**Searching over strain along [11-20] under uniaxial stress for a target density in Hg2PI (R3m)**

Using PBE+D3(BJ) in ABINIT 10.8.3, I searched for the strain along [11-20] under uniaxial stress that brings the density of Hg2PI (R3m) to 7.366 g/cm³, within 0.005 g/cm³. The available settings are -2.4, -1.2, 0, +1.2 and +2.4 %. No runs are possible between or beyond these values.

The search began at 0 %, with a result of 7.308 g/cm³.

The current value is too low. Stretching a crystal usually lowers its density, so I chose -2.4 % as the next setting. It gave 7.364 g/cm³.

Since this lies within the tolerance, no further runs were needed. The search took two runs in total.